The minimum direct gap of films that contain lithium: a targeted screening

Which of 13 films that contain lithium has a minimum direct gap of 3.72 eV, within 0.10 eV? We calculate the minimum direct gap one candidate at a time with PBE in the unnamed code. The mean nearest-neighbour distance of each candidate is known from earlier calculations and is listed in the following table.

\begin{tabular}{lrrr}
\hline
candidate & crystal structure & film & mean nearest-neighbour distance (Å) \\
\hline
LiInSe2(010) & Pna2\_1 & 8.6 Å & 2.5376 \\
Li5Zn7In2P7(110) & – & 14 Å, In at the surface & 2.4917 \\
LiGaTe2(11-20) & R3m & 19.8 Å & 2.6074 \\
Li2PdO2(010) & Immm & 3.8 Å & 1.9356 \\
Li2ClF(11-20) & P3m1 & 7.1 Å & 1.9412 \\
Li5Zn7Ag2P7(110) & – & 14 Å, Ag at the surface & 2.4685 \\
Li4CuAgSb2(11-20) & R3m & 4.6 Å & 2.6360 \\
LiSiNO(100) & Pca2\_1 & 10.5 Å & 1.7043 \\
SrLiSbS3(010) & P2\_1/c & 12.4 Å & 2.4860 \\
Li2GeO3(100) & Cmc2\_1 & 9.7 Å & 1.8091 \\
LiTaO3(11-20) & R3c & 7.8 Å & 1.9061 \\
Li3AgBrCl3(100) & I4mm & 10.3 Å & 2.4653 \\
LiZnP(110) & half-Heusler & 6.1 Å & 2.4365 \\
\hline
\end{tabular}

The choice of candidates was guided by earlier results for films that contain lithium, in which a larger mean nearest-neighbour distance mostly came with a smaller minimum direct gap.

The search starts with Li2PdO2(010), for which the minimum direct gap is 1.65 eV.

The value falls short of the target, so the next candidate has a smaller mean nearest-neighbour distance. This is LiSiNO(100), with 1.7043 Å, and it gives 3.64 eV.

The search thus ends with this crystal as the one that was sought.